This search goes through 10 crystals that contain hafnium looking for a Fermi velocity of 4.146 ×10⁵ m/s (tolerance 0.200 ×10⁵ m/s). Each candidate is calculated on its own, using r2SCAN+SOC in the unnamed code.

We already have the mean atomic mass for all candidates, listed here:

```
candidate,structure,mean atomic mass (u)
Hf2N,CdI2 type,123.7
HfAg,P4/nmm,143.2
ZrHfCN,R3m,73.9
HfNbN2,Pmm2,74.9
Hf2InC,R3m,121.0
HfTa,Cmmm,179.7
HfTiN2,R-3m,63.6
Hf2Ag,I4/mmm,155.0
Hf2AlC,R-3m,99.0
YHfN2,R-3m,73.9
```

Earlier work on crystals that contain hafnium suggests a rule of thumb: where the mean atomic mass is higher, the Fermi velocity is mostly lower. We follow it here.

The first run is HfAg, giving 4.728 ×10⁵ m/s.

Since the value exceeds the target, the next candidate is Hf2Ag, whose mean atomic mass is higher at 155.0 u. Its result is 4.793 ×10⁵ m/s.

The result for Hf2Ag goes against the guide, so there is more at play than mean atomic mass. We keep going. Since the value exceeds the target, the next candidate is HfTa, whose mean atomic mass is higher at 179.7 u. Its result is 4.050 ×10⁵ m/s.

This is the crystal we were looking for, found after three runs.